Calculations at the r2SCAN level in VASP are used here to find at which strain along [001] under uniaxial stress the density of RhRu2 (C2/c) equals 12.300 g/cm³, within 0.010 g/cm³. The available settings are -2.4, -1.2, 0, +1.2 and +2.4 %, and runs at settings in between are not possible.

Starting at 0 %, the calculation gives 12.416 g/cm³. The value so far is too high. Because stretching a crystal usually lowers its density, the next run uses +2.4 %, which gives 12.296 g/cm³. After two runs, +2.4 % gives 12.296 g/cm³, which is close enough to 12.300 g/cm³.